At what strain along [010] under uniaxial stress does the volume per atom of ScAlGa2N4 (Pm) reach 12.11 Å³ within 0.01 Å³? Runs with SevenNet-l3i5 in SevenNet settle this. Calculations are available only at -2, -1, 0, +1 and +2 %, so the answer must be chosen from these settings.

The first run, at 0 %, gives 12.14 Å³.

The value so far is too high. Since stretching a crystal usually gives it more volume, the next run uses -1 %, which gives 12.09 Å³. Neither -1 % nor 0 % reaches 12.11 Å³ within the tolerance, although their results enclose it and the two settings are neighbours. The better of them is -1 %, giving 12.09 Å³. A straight line between their results meets the target at about -0.6 %.